At which strain along [001] under uniaxial stress does the volume per atom of Si2GeN4 (Pm) come to 11.061 Å³, within 0.007 Å³? To answer this, PBEsol calculations are run in VASP 6.6.1 at several settings. Runs are available only at the following settings: -1.6, -0.8, 0, +0.8 and +1.6 %.

The starting point is 0 %, and the result there is 11.081 Å³. The next setting follows from the fact that stretching a crystal usually gives it more volume. Since the value so far is too high, the run is made at -1.6 %, and the result is 11.009 Å³.

From the last two runs, a linear estimate puts the target at about -0.44 %. The run is made at -0.8 %, the nearest available setting, and gives 11.045 Å³. The target of 11.061 Å³ lies between the results for -0.8 % and 0 %, which are neighbouring settings, but neither result is within the tolerance. The closest is -0.8 %, with 11.045 Å³. A straight line between the two results reaches the target at about -0.44 %.

All of the runs from the steps above are collected here in the order they were carried out.

| strain (%) | volume per atom (Å³) |
|---|---|
| 0 | 11.081 |
| -1.6 | 11.009 |
| -0.8 | 11.045 |